A quasiparticle mass enhancement of 1.18, with a tolerance of 0.02, is to be found among 12 crystals of three elements. Each candidate is calculated separately with PBEsol+DMFT in w2dynamics 1.1.5 on the bands of Quantum ESPRESSO 7.5. Prior to these calculations, the geometries were relaxed using another method, r2SCAN. DMFT describes the paramagnet at 600 K. From earlier calculations, maximum lasting d-shell moment is available for every candidate and is given in the table below.

```
candidate,structure,max. lasting moment of a d shell (μB)
Co2ReGe,Heusler,0.5
BaCuO2,P4/mmm,0.1
Al7Ni5Pt2,P2/m,0.0
V6AlSn,Pm-3,0.4
Al4CoIr2,R-3m,0.3
Co6NiPd,Pmm2,1.0
Ti3AlN2,P6_3/mmc,0.1
Al2Ni5Pt,I4/mmm,0.2
TaMoN2,P-6m2,0.1
ZnPdO2,R-3m,0.1
InNiSb,half-Heusler,0.0
Ta2Al3Rh,P6_3/mmc,0.1
```

Among crystals of three elements, maximum lasting d-shell moment and quasiparticle mass enhancement mostly rise together according to earlier results. This trend was used to pick the next candidate. Starting with V6AlSn, a value of 1.43 is found. The value is too high. A candidate with a smaller maximum lasting d-shell moment, Al2Ni5Pt at 0.2 μB, was calculated next and yields 1.67. The rule of thumb fails for Al2Ni5Pt, whose result is further from the target. This shows that maximum lasting d-shell moment is not the whole story, and the search continues. To bring the result down, Al7Ni5Pt2 was tried, having a smaller maximum lasting d-shell moment of 0.0 μB. It gives 1.12. Too low a value is obtained, so the search moves to a larger maximum lasting d-shell moment. Ti3AlN2, at 0.1 μB, gives 1.18. The search therefore stops here, since this is the crystal that was sought.